This section determines the biaxial strain in the (001) plane at which Ti3IrSi4 (Pm) has a mean nearest-neighbour distance of 2.502 Å, within 0.003 Å, using PBEsol in VASP. For this search, the permitted settings are -1.6, -0.8, 0, +0.8 and +1.6 % and no others.

Starting at 0 %, the calculation yields 2.473 Å. So far the value is too low. Since stretching a crystal usually moves its atoms apart, the next setting lies on the side that corrects this, and +0.8 % gives 2.488 Å.

Drawing a straight line through the last two results puts the target near +1.55 %, so the next run is at +1.6 %. It gives 2.502 Å. That is close enough to 2.502 Å, so the search stops after three runs.